The search looks among 8 films that contain nickel for one with a work function of 4.846 eV, within 0.020 eV. Each candidate is calculated in turn with LDA in SIESTA 5.4.2.

The following table shows the mean nearest-neighbour distance for each candidate, taken from earlier calculations.

| candidate | crystal structure | film | mean nearest-neighbour distance (Å) |
|---|---|---|---|
| CoNi(11-20) | WC type | 4.9 Å | 2.347 |
| NiSi(100) | – | 10 Å, Si at the surface | 2.254 |
| Mg3Ni2O5(0001) | – | 11 Å, Ni at the surface | 2.019 |
| CoNiSi2(010) | Pmn2_1 | 10.4 Å | 2.247 |
| Ni3SiGe2(100) | – | 8 Å, Si at the surface | 2.296 |
| Ti2NiRu(110) | – | 9 Å, Ni at the surface | 2.494 |
| Ni2Cu5(100) | C2/m | 8.2 Å | 2.410 |
| NiAs2(100) | Pnnm | 4.7 Å | 2.239 |

For films that contain nickel, earlier results link a larger mean nearest-neighbour distance with a smaller work function in most cases. The choice of the next candidate followed this rule.

NiAs2(100) is calculated first. Its work function comes out as 4.903 eV. This lies above the target. A larger mean nearest-neighbour distance is needed. NiSi(100) has 2.254 Å and gives 4.839 eV. The crystal meets the condition. The search took two runs.